Which of these 15 crystals of space group R-3 has a longitudinal speed of sound of 3.1 km/s, within 0.2 km/s? We find out by running PET-OMAD-S in UPET 0.3.1 on one candidate at a time.

The table below collects the mean nearest-neighbour distance of each candidate, as earlier calculations give it.

| candidate | mean nearest-neighbour distance (Å) |
|---|---|
| PdPt2Te6 | 2.7049 |
| Li2WGeO6 | 1.9062 |
| MgTiS3 | 2.4069 |
| CdPtF6 | 1.9804 |
| Mo6SbTe8 | 2.7308 |
| Li2NbSbO6 | 1.9683 |
| CaTiO3 | 1.9566 |
| MgTiO3 | 1.8981 |
| CaSnB2O6 | 1.5472 |
| La2ZnNiSe6 | 2.5526 |
| LiW6Se8 | 2.5331 |
| TiZnO3 | 1.8973 |
| NaLiN2O6 | 1.4585 |
| Li2TaNbO6 | 1.9820 |
| AlGaF6 | 1.8246 |

We lean on a trend from earlier results. In crystals of space group R-3, the ones with a larger mean nearest-neighbour distance mostly show a lower longitudinal speed of sound, and that tells us where to look.

We start with MgTiO3, and its longitudinal speed of sound comes out at 8.5 km/s. Too high. We move to a larger mean nearest-neighbour distance and take Mo6SbTe8, whose mean nearest-neighbour distance is 2.7308 Å. It gives 3.2 km/s. This crystal meets 3.1 km/s, and we need to look no further.